We want the biaxial strain in the (010) plane at which WMoN2 (Imm2) has a strain normal to the plane of -0.9 %, with a tolerance of 0.1 %. Each run is a PBEsol calculation in VASP. The available settings are -1.6, -0.8, +0.8 and +1.6 %. Values between them cannot be run.

At +0.8 %, the first run gives -0.5 %. The next run uses +1.6 % and gives -0.9 %. This choice follows from two facts: the value so far is too high, and a crystal that is stretched in a plane usually gets thinner across it. This lies within the tolerance around the target, and the search is complete after two runs.